The aim of this part of the work was to locate the biaxial strain in the (0001) plane for which the minimum direct gap of Sc2GaN3 (P-3m1) equals 2.008 eV within a tolerance of 0.008 eV. The calculations were carried out with PBEsol in the unnamed plane-wave code. Since runs are possible only at -1.2, 0, +1.2 and +2.4 %, the answer is restricted to these values.

At 0 %, the initial run gives 1.950 eV.
The value is below the target, but a single point cannot reveal which way to move, so a further calculation at +1.2 % was performed. It gives 1.984 eV.
Drawing a straight line through the last two points suggests that the target is reached at roughly +2.0 %. At the nearest available setting, +2.4 %, the calculation yields 2.003 eV.
This is close enough to the target of 2.008 eV to fall within the tolerance, which ended the search.